The strain along [110] under uniaxial stress that gives MgSe (rock salt) a chosen phonon-limited electron mobility at 300 K along the stress

The task is to find a strain along [110] under uniaxial stress for MgSe (rock salt). At that strain along [110] under uniaxial stress, the phonon-limited electron mobility at 300 K along the stress should be 160.8 cm²/(V s), within 1.0 cm²/(V s). Calculations with PBEsol in Quantum ESPRESSO answer this. The mobility also draws on other calculations: HSE06 bands from VASP, and GGA electron–phonon couplings from Quantum ESPRESSO. The settings at which a calculation may be performed are restricted to -1.5, 0, +1.5 and +3 %.

Start at 0 %. The result is 146.6 cm²/(V s). This is too low. One run does not show which way to go. So the second run is at -1.5 %. It gives 145.0 cm²/(V s).

The value moved away from the target. The direction must change. A run at +3 % gives 164.7 cm²/(V s). A straight line through the last two runs reaches the target at about +2.1 %. The nearest available setting is +1.5 %. It gives 160.6 cm²/(V s). The target is met within the tolerance. That ends the search after four runs.